Which of 11 crystals that contain bismuth has a shear modulus of 10 GPa, within 2 GPa? We calculate the shear modulus with PET-OMAD-S in UPET 0.3.1, one candidate at a time.

Earlier calculations give the volume per atom of each candidate:

| candidate | volume per atom (Å³) |
|---|---|
| V2AgBiO7 (C2) | 14.8 |
| YSc3Ni4Bi4 (P-43m) | 20.1 |
| CoBi (NiAs type) | 18.0 |
| LiBi (P4/mmm) | 23.1 |
| In3BiTe4Se2 (Imm2) | 28.4 |
| CaZn2BiAs (P3m1) | 23.4 |
| LaBi3 (Cu3Au type) | 30.5 |
| BiVO4 (Cmmm) | 12.7 |
| RbBiS2 (R-3m) | 28.0 |
| NaYBi6 (P4/mmm) | 29.1 |
| CaMg2Bi2 (P-3m1) | 29.4 |

The choice follows a trend seen in earlier results for crystals that contain bismuth. Those with a larger volume per atom mostly have a lower shear modulus.

First we calculate V2AgBiO7, which gives a shear modulus of 21 GPa. The value is too high. Next comes CoBi, whose volume per atom of 18.0 Å³ is larger, and it gives 56 GPa. CoBi goes the wrong way. The rule of thumb fails here, and other factors besides the volume per atom matter. We need a lower value, so we choose LaBi3, with a larger volume per atom of 30.5 Å³. Its result is 10 GPa. So this is the crystal we want. The search takes three runs in total.